Which of 10 films with (11-20) faces reaches an electron affinity of 4.035 eV, within 0.080 eV? We compute candidates one by one using PBEsol in VASP 6.6.1.

Earlier calculations give the band gap for each candidate, listed in the table below.

| candidate | crystal structure | film | band gap (eV) |
|---|---|---|---|
| AlGaInAs3(11-20) | P3m1 | 8.2 Å | 1.043 |
| ZnCd3Se4(11-20) | P3m1 | 8.4 Å | 1.656 |
| Ga3AlAs4(11-20) | P3m1 | 10.0 Å | 1.214 |
| Mg2Zn3Se2S3(11-20) | R3m | 5.9 Å | 2.629 |
| Mg5Zn5Se6O4(11-20) | – | 10 Å, O at the surface | 1.719 |
| GeS(11-20) | R3m | 22.6 Å | 0.532 |
| VGaC2(11-20) | P6_3mc | 8.3 Å | 0.382 |
| PdAs2O6(11-20) | P-31m | 4.9 Å | 1.632 |
| MgPbO3(11-20) | R3c | 8.1 Å | 0.860 |
| MgSnN2(11-20) | R3m | 5.1 Å | 0.148 |

Among films with (11-20) faces, a larger band gap mostly goes with a smaller electron affinity, according to earlier results. The search uses this to pick candidates.

1. First candidate: GeS(11-20). Its electron affinity comes out at 4.130 eV.
2. The result lies above the target. Next is AlGaInAs3(11-20), whose band gap is larger (1.043 eV), and it yields 4.072 eV.

That settles it. This crystal is the one sought, found after two runs.